Finding the biaxial strain in the (11-20) plane at which AlInO3 (R3c) attains a chosen effective hole mass

At what biaxial strain in the (11-20) plane does AlInO3 (R3c) reach an effective hole mass of 2.55 mₑ, within 0.01 mₑ? I addressed this with a series of PBEsol calculations in GPAW. Calculations can be carried out only at the following settings: -0.5, 0, +0.5 and +1 %.

The initial calculation at 0 % resulted in 2.62 mₑ. With the result above the target and no direction yet known, I tried +1 % next, which gave 2.48 mₑ. From a linear estimate through the last two points, the target should lie at roughly +0.50 %. I chose +0.5 % as the nearest available setting, which gave 2.55 mₑ. With this value inside the tolerance, I stopped the search after three runs in total.